Question: which of 13 crystals that contain aluminium has a mean nearest-neighbour distance of 2.017 Å, within 0.030 Å? The mean nearest-neighbour distance is calculated for one candidate at a time, with LDA in VASP. For each candidate the table gives the mean atomic mass, which is known beforehand.

| candidate | mean atomic mass (u) |
|---|---|
| LiAlTe2 (R-3m) | 72 |
| Al3InSb4 (Pmm2) | 85 |
| Al7Ni3 (Im-3m) | 36 |
| NbAlMoC (P-6m2) | 57 |
| La2AlRuSe6 (P4/mmm) | 88 |
| Al4As3N (Pm-3m) | 43 |
| LiAlPbAs2 (Pmmm) | 78 |
| Al3W2 (I4/mmm) | 90 |
| Sc3Al3Ga2In3BN12 (P3) | 37 |
| YScAl2N4 (P4mm) | 30 |
| Al3RhN (Pm-3m) | 40 |
| Al2GaAsN2 (I-4m2) | 38 |
| AlBiO3 (R3c) | 57 |

Choice of candidate uses a trend from earlier results: among crystals that contain aluminium, those with a higher mean atomic mass mostly have a larger mean nearest-neighbour distance. First candidate: Sc3Al3Ga2In3BN12, with a mean nearest-neighbour distance of 1.891 Å. To bring the value up, Al4As3N is chosen (mean atomic mass 43 u, higher). Result: 2.504 Å. On a linear estimate, the required mean atomic mass is about 38 u. The nearest remaining crystal, Al2GaAsN2 with 38 u, gives 2.018 Å. Match found. The search ends with this crystal.